Among 11 films that contain titanium, one with a work function of 4.448 eV (tolerance 0.050 eV) is sought. Each candidate is calculated in turn at the PBEsol level in Quantum ESPRESSO 7.5. Values of mean nearest-neighbour distance for each candidate, from earlier calculations, are listed below.

```
candidate         crystal structure    film  mean nearest-neighbour distance (Å)
Hf2Ti2C3N(11-20)               R-3m   7.9 Å                                 2.12
ZrHfTiN3(010)                  Imm2   4.4 Å                                 2.15
TiCrSb2(11-20)                P-3m1   8.1 Å                                 2.68
TiAg(110)                    P4/nmm   6.1 Å                                 2.77
Ti4NbN5(001)                   Immm   7.5 Å                                 2.01
TiW2(11-20)               CdI2 type   4.4 Å                                 2.54
TiWAsP(010)                    Imm2   5.0 Å                                 2.41
Hf2TiN3(001)                   Immm  18.7 Å                                 2.16
TiNiGe(001)                    Pnma   7.1 Å                                 2.43
TiAlN2(11-20)                  R-3m   4.3 Å                                 2.02
TiVN2(110)                   P4/mmm  10.3 Å                                 2.01
```

The selection uses a trend from earlier results for films that contain titanium: where the mean nearest-neighbour distance is larger, the work function is mostly larger.

1. The search starts with Hf2TiN3(001), which gives 3.620 eV.
2. Since the value is below the target, TiCrSb2(11-20) is chosen next for its larger mean nearest-neighbour distance of 2.68 Å. It yields 4.398 eV.

The result matches the target, which identifies this crystal as the one sought and ends the search.